The biaxial strain in the (001) plane is varied until the density of AlAs (zinc blende) equals 3.59 g/cm³ to within 0.01 g/cm³. Each run is a calculation with PBE in VASP. Calculations are available only at the following settings: -4.5, -3, -1.5 and 0 %.

The first run, at -4.5 %, gives 3.79 g/cm³. The present value is too high. As stretching a crystal usually lowers its density, the appropriate next setting is -1.5 %. The calculation at this setting gives 3.65 g/cm³. A straight line through the last two runs reaches the target at about -0.2 %. The nearest available setting is 0 %, which gives 3.59 g/cm³. This value agrees with the target of 3.59 g/cm³ within the tolerance, so no further run is required.

The following table records every run described above, in the order of execution.

| strain (%) | density (g/cm³) |
|---|---|
| -4.5 | 3.79 |
| -1.5 | 3.65 |
| 0 | 3.59 |